### Adjustment of the density of Si5Ge (Cm) by biaxial strain in the (001) plane

The following runs, performed with Tersoff in LAMMPS, seek the biaxial strain in the (001) plane that brings the density of Si5Ge (Cm) to 2.558 g/cm³, with a tolerance of 0.005 g/cm³. Calculations are available only at the following settings: -1.2, 0, +1.2 and +2.4 %.

Starting at -1.2 %, the value obtained is 2.666 g/cm³. So far the result is too high. It is known that stretching a crystal usually lowers its density. The search therefore moves to +1.2 %, which yields 2.594 g/cm³. A linear estimate based on the last two results places the target near +2.4 %. The closest setting that can be used is +2.4 %, and it yields 2.560 g/cm³. With this result inside the tolerance, the search is complete after three runs.